Objective: a density of states near the Fermi level of 0.40 states/eV per atom ± 0.03 states/eV per atom among 10 crystals that contain ruthenium. Method: LAK in VASP, one candidate per run. The geometries were taken from a previous relaxation with PBEsol.

The mean atomic mass is already known for all candidates and is listed as follows.

```
candidate,structure,mean atomic mass (u)
Ti2CuRu,P4mm,65.1
CuRu,WC type,82.3
TaRu,R-3m,141.0
Al3Ru2,P6_3/mmc,56.6
RuWO5,I4mm,52.1
NbRu2N3,I4/mmm,56.2
PtRu9,P-6m2,110.5
CoRuSi4,P4/mmm,45.4
NbRu,R-3m,97.0
Co3Ni2Ru3,Pmm2,74.7
```

Among crystals that contain ruthenium, a higher mean atomic mass has mostly gone with a higher density of states near the Fermi level in earlier results, and the search uses this to choose the next candidate. Starting with NbRu, the calculated density of states near the Fermi level is 1.15 states/eV per atom. Since the result is above target, CoRuSi4 is chosen for its lower mean atomic mass of 45.4 u. It gives 0.35 states/eV per atom. The last two results, joined by a straight line, point to a mean atomic mass of roughly 48.6 u. Next: RuWO5 (52.1 u), result 0.35 states/eV per atom. The result is too low. Al3Ru2, with a higher mean atomic mass (56.6 u), follows and gives 0.45 states/eV per atom. Too high. Moving to a lower mean atomic mass, NbRu2N3 (56.2 u) is calculated and yields 0.38 states/eV per atom. This is the crystal that was looked for, and the search ends.